Tuning the density of GaP (zinc blende) by biaxial strain in the (001) plane

The question here is at which biaxial strain in the (001) plane the density of GaP (zinc blende) comes within 0.01 g/cm³ of 4.00 g/cm³. I answered it with PBE+rVV10L calculations in VASP. The answer has to come from runs at -1.5, -0.75, 0, +0.75 and +1.5 %, as I cannot run at any other setting.

The first run, at +0.75 %, gives 4.03 g/cm³. The current value is too high. From physics, stretching a crystal usually lowers its density. The next setting is therefore +1.5 %, and there the value is 3.99 g/cm³. This is within the tolerance, so I ended the search here.